This section determines, by PBEsol calculations in VASP, the biaxial strain in the (001) plane that brings the volume per atom of Ba2HfTiO6 (Fm-3m) to 13.592 Å³ with a tolerance of 0.020 Å³. The available runs are restricted to 0, +0.8, +1.6 and +2.4 %.

The search begins at +2.4 %, where the value is 13.902 Å³.

The value so far is too high. Since stretching a crystal usually gives it more volume, the next setting lies on the side this indicates, and +0.8 % gives 13.593 Å³.

With this the target of 13.592 Å³ is met to within tolerance, and no further runs are needed.